**Determination of the pressure giving a set volume per atom for Ti2Al5Ni (P2)**

Task: find the pressure at which Ti2Al5Ni (P2) has a volume per atom of 13.4 Å³ (tolerance 0.1 Å³). Method: PBEsol, in VASP. Only the settings 0, 4, 8 and 16 GPa are available for calculation.

Starting at 4 GPa: 14.5 Å³.

Result so far: too high. Known relation: pressure lowers the volume per atom. Next setting accordingly: 16 GPa. Value: 13.4 Å³. The target is 13.4 Å³, and this result is within the tolerance. Total: two runs.